A crystal with a prescribed maximum zone-centre phonon frequency without LO shift from among crystals of the Cu3Au type that contain zinc

Which of 9 crystals of the Cu3Au type that contain zinc reaches a maximum zone-centre phonon frequency without LO shift of 207.70 cm⁻¹, within 4.00 cm⁻¹? To answer this, I computed the maximum zone-centre phonon frequency without LO shift of one candidate at a time with PET-OMat-S in UPET. For all candidates the mean atomic mass is available beforehand. I list it in the following table.

```
candidate	mean atomic mass (u)
ZnPt3	163
MnZn3	63
Mg3Zn	35
TaZn3	94
NbZn3	72
VZn3	62
V3Zn	55
TiZn3	61
ZnAu3	164
```

Within crystals of the Cu3Au type that contain zinc, earlier calculations show that the maximum zone-centre phonon frequency without LO shift mostly moves against the mean atomic mass, such that a higher mean atomic mass means a lower maximum zone-centre phonon frequency without LO shift. The search followed this trend.

I started the search with V3Zn, whose maximum zone-centre phonon frequency without LO shift came out as 273.75 cm⁻¹. With the result too high, I selected TaZn3, which has a higher mean atomic mass of 94 u. It yielded 211.99 cm⁻¹. Since the result is above the target, the next candidate was ZnPt3, with a higher mean atomic mass of 163 u. This gave 183.08 cm⁻¹. The search did not yield a crystal with the target value of 207.70 cm⁻¹. From the trend in my results and the rule I followed, the mean atomic mass of such a crystal should lie between 94 u and 163 u, but no candidate that I have not yet computed falls there. The closest was TaZn3, with 211.99 cm⁻¹.